Selecting by ionisation energy among films that contain magnesium

I sought, among 12 films that contain magnesium, a crystal with an ionisation energy of 5.974 eV within 0.080 eV. The ionisation energy was computed with LDA in CP2K 2026.2, one candidate at a time. The atomic positions and cell shapes are those obtained by an earlier relaxation with PBE. The table below gives the band gap for each candidate, as obtained in earlier calculations.

```
candidate             crystal structure                     film  band gap (eV)
MgTi2O5(001)                       Cmcm                    5.1 Å            2.6
MgZnO2(010)                          Cm                    5.0 Å            1.9
MgZnCdO3(11-20)                    P3m1                    7.9 Å            0.8
MgZnTe2(110)                     Pmc2_1                    7.8 Å            2.0
MgZnF4(100)                     P-42_1m                    7.1 Å            4.3
Mg2Zn3SnSe3S3(10-10)               P31m                   18.1 Å            1.2
Mg2ZnO3(001)                       Immm                   18.2 Å            1.3
MgZn3SeS3(11-20)                    R3m                    3.9 Å            2.9
MgCd3O4(010)                         Cm                    8.9 Å            0.8
MgGeN2(010)                      Pna2_1                   13.3 Å            2.0
MgGeO3(001)                        C2/m                    5.9 Å            2.1
Mg3Zn4Cd2O9(010)                      –  15 Å, Cd at the surface            0.8
```

To choose among the candidates, I rely on a trend seen in earlier results for films that contain magnesium: where the band gap is larger, the ionisation energy is mostly higher as well. The first candidate is MgTi2O5(001), with an ionisation energy of 6.320 eV. As the value is too high, I went on to MgGeO3(001), whose band gap of 2.1 eV is smaller. The calculation gives 6.973 eV. Contrary to expectation, MgGeO3(001) moves the result away from the target. The band gap is thus only a partial guide, but I keep to the search. Since the value exceeds the target, the next candidate should have a smaller band gap. I chose Mg2Zn3SnSe3S3(10-10) (1.2 eV) and obtained 4.912 eV. A straight line through the last two results puts the target at a band gap of about 1.7 eV. Of the remaining candidates, MgZnO2(010) comes nearest, at 1.9 eV, and it gives 5.920 eV. I stop here, since this crystal meets the target of 5.974 eV.